This entry searches for the strain along [110] under uniaxial stress at which the isotopically pure lattice thermal conductivity at 300 K of ZnS (zinc blende) is 36.6 W/(m K), allowing 0.8 W/(m K). PET-MAD-S 1.6 calculations in UPET supply the values. For reference, the settings that can be run are 0, +1, +2 and +3 %. Values in between cannot be computed directly.

Starting at 0 %, the calculation gives 52.0 W/(m K).

The starting point was the extreme setting, and the value it produced was too high. Because no setting lies further out, the remaining candidates are all on one side. Running +2 % gives 40.7 W/(m K).

Linearly, the last two runs point to about +2.7 %. The run at +3 %, as close as the settings allow, gives 36.5 W/(m K).

This meets the target of 36.6 W/(m K) within the tolerance, which ends the search.